Identification of a crystal with a specified effective hole mass among crystals of space group R3

r2SCAN calculations in the unnamed code are used to identify, among 13 crystals of space group R3, a crystal whose effective hole mass equals 0.42 mₑ within 0.09 mₑ. One candidate is calculated at a time. Below, the candidates are given with the minimum direct gap known from earlier calculations.

| candidate | minimum direct gap (eV) |
|---|---|
| AlGa5N6 | 2.748 |
| NaTi2BiO6 | 3.187 |
| MgZnGe2O6 | 3.934 |
| Sc2AlN3 | 2.688 |
| Mg6Se5S | 3.424 |
| Si11Ge | 1.240 |
| Mg2GeSnS6 | 1.693 |
| Si13Ge | 1.670 |
| La2ScAlO6 | 4.613 |
| ScAlGa2O6 | 4.882 |
| Ga5InN6 | 1.776 |
| Zn4SiGeSn2O12 | 2.498 |
| Y2ScAlO6 | 5.034 |

The choice of candidates is guided by earlier results for crystals of space group R3, in which those with a larger minimum direct gap mostly show a larger effective hole mass. The search begins with Mg6Se5S, for which an effective hole mass of 0.69 mₑ is calculated. Since this result is too high, a crystal with a smaller minimum direct gap is selected next: NaTi2BiO6, with 3.187 eV, which gives 2.43 mₑ. This result for NaTi2BiO6 runs counter to the rule of thumb, so the minimum direct gap cannot be the sole determining factor. The search continues with the remaining candidates. As the result is too high, Si11Ge is calculated next, its minimum direct gap of 1.240 eV being smaller. It yields 0.25 mₑ. From a straight line through the two most recent results, a minimum direct gap of about 1.392 eV is expected to meet the target. Si13Ge (1.670 eV) comes closest among those left and gives 0.21 mₑ. Contrary to expectation, the result for Si13Ge departs further from the target. The minimum direct gap thus provides only a partial guide, and the search goes on. As the result is too low, Ga5InN6 is calculated next, its minimum direct gap of 1.776 eV being larger. It yields 0.42 mₑ. This crystal is therefore the one sought, and the search was ended after five runs.